### Y2O3 (P-3m1): setting the mean nearest-neighbour distance by shear strain between [11-20] and [0001]

At which shear strain between [11-20] and [0001] does Y2O3 (P-3m1) reach a mean nearest-neighbour distance of 2.274 Å, to within 0.001 Å? This is settled by SevenNet-l3i5 calculations run in SevenNet. Of all possible settings, only 0, +1.5, +3 and +4.5 % can be used in a run.

At 0 %, the first calculation returns 2.291 Å. With the starting run at the edge of the range and its value too high, all remaining candidates lie on one side. Result for +1.5 %: 2.285 Å. The target should fall at about +4.3 %, going by a straight line through the last two runs. +4.5 % is the nearest available choice and gives 2.274 Å. Close enough to 2.274 Å. Done after three runs.

Runs so far, in chronological order:

| strain (%) | mean nearest-neighbour distance (Å) |
|---|---|
| 0 | 2.291 |
| 1.5 | 2.285 |
| 4.5 | 2.274 |